Searching over the biaxial strain in the (0001) plane for a chosen minimum direct gap of Zn2CdSeS2 (P3m1)

The question is at which biaxial strain in the (0001) plane the minimum direct gap of Zn2CdSeS2 (P3m1) reaches 0.79 eV, within 0.01 eV. I answered it with calculations using PBE in GPAW. Before these runs, all structures were relaxed with PBEsol. The available runs are at -2.4, -1.2, 0, +1.2 and +2.4 %, and computing at any other setting was not possible.

The first run, at -1.2 %, gives 0.70 eV. Since the value is too low and a single point gives no direction, I tried 0 % next, which gives 0.75 eV.

The last two results, joined by a straight line, hit the target at roughly +1.0 %. So next is +1.2 %, giving 0.79 eV. At +1.2 %, with 0.79 eV, the target of 0.79 eV is met. In total it took three runs.

The full list of runs, kept in the order they were carried out, is below.

| strain (%) | minimum direct gap (eV) |
|---|---|
| -1.2 | 0.70 |
| 0 | 0.75 |
| 1.2 | 0.79 |